The question was at which pressure the density of CuWO4 (P-1) reaches 7.96 g/cm³, within 0.03 g/cm³. It was answered by calculations with PBEsol in VASP. The answer has to be looked for among 0, 1.5, 3 and 6 GPa, since runs are possible at these settings only.

At 0 GPa, the first run gave 7.81 g/cm³.

Because the result so far was too low and pressure raises the density, 1.5 GPa was chosen next. It gave 7.96 g/cm³.

This agrees with the target of 7.96 g/cm³ within the tolerance. In total, two runs were made.